**Finding a crystal with a target electron affinity among films with (110) faces**

Out of 11 films with (110) faces, which has an electron affinity of 3.9 eV, within 0.1 eV? I computed candidates one after another with PBE in GPAW with local orbitals. Each candidate's band gap, from earlier calculations:

```
candidate     crystal structure                    film  band gap (eV)
MgSnAs2(110)              I-42d                   8.7 Å          0.864
SiO2(110)                   I-4                  12.5 Å          4.187
GaSb(110)           zinc blende                  11.0 Å          0.471
ZnSnSb2(110)              I-42d                   9.0 Å          0.161
PbSe(110)             rock salt                   4.4 Å          1.546
NaCl(110)             rock salt                   4.0 Å          4.442
ScPO4(110)             I4_1/amd                   7.1 Å          3.846
K2SiHF5(110)                  –  12 Å, H at the surface          4.632
AgIO4(110)                I-42m                   7.4 Å          0.632
K2BrCl(110)              P4/mmm                   9.8 Å          4.479
NbNO(110)                I4_1md                   4.2 Å          0.928
```

For films with (110) faces, previous calculations show band gap and electron affinity mostly moving in opposite directions: a larger band gap, a smaller electron affinity. The choice follows from that.

Starting with SiO2(110): 3.6 eV. As the value fell short of the target, ScPO4(110), whose band gap is smaller at 3.846 eV, was calculated next and gave 3.8 eV. So this one matches 3.9 eV, and the search ends here.